## Searching crystals with the rock-salt structure for a given lattice parameter a

Among 11 crystals with the rock-salt structure we look for a crystal whose lattice parameter a is 6.4033 Å to within 0.0700 Å. Each candidate is calculated separately with SevenNet-0, using SevenNet 0.13.0.

The following table gives the known mean atomic mass of every candidate.

| candidate | mean atomic mass (u) |
|---|---|
| YAs | 82 |
| YBi | 149 |
| YP | 60 |
| HfN | 96 |
| YN | 51 |
| LaP | 85 |
| YSb | 105 |
| NiS | 45 |
| CeSb | 131 |
| LaAs | 107 |
| GeC | 42 |

For crystals with the rock-salt structure, earlier results indicate that a higher mean atomic mass mostly goes with a larger lattice parameter a. The search uses this relation.

The first candidate is GeC. Its lattice parameter a comes out as 4.3702 Å. A candidate with a higher mean atomic mass should bring the value up. The next one is YBi, whose mean atomic mass is 149 u, and it gives 6.3395 Å. Since this value is within the tolerance of the target, the crystal is the one sought, found after two runs.